The aim is to find, among 12 crystals that contain arsenic, a crystal whose band gap is 1.286 eV to within 0.070 eV. Candidates are calculated one after another using HSE03 in VASP. Prior to these calculations, all structures were relaxed using PBEsol. The mean atomic mass of each candidate is already known and is listed below.

```
candidate,structure,mean atomic mass (u)
AlGaSbAs,P3m1,73.3
Al3In2Sb2As3,R3m,77.9
AlB2AsP2,Imm2,30.9
PtAs2,Pa-3,115.0
Al8Sb4AsP3,R3m,54.4
AlSbAs2,P3m1,74.6
Na3AsSe3,P2_13,54.4
Ga4AsP3,Amm2,55.8
Cd3As2,P4_2/nmc,97.4
Mg3As2,Pn-3m,44.6
AlGaIn2SbAs3,Pmm2,84.1
GaIn2AsP2,P3m1,72.7
```

The selection is guided by a trend seen in earlier results for crystals that contain arsenic: those with a higher mean atomic mass tend to have a smaller band gap.

The first candidate is Al8Sb4AsP3, with a band gap of 0.893 eV.

Being too low, the last result points to a lower mean atomic mass. Mg3As2, with 44.6 u, is calculated next and gives 1.256 eV.

Since the value is sufficiently close to the target of 1.286 eV, this is the crystal that was being looked for. The search required two runs.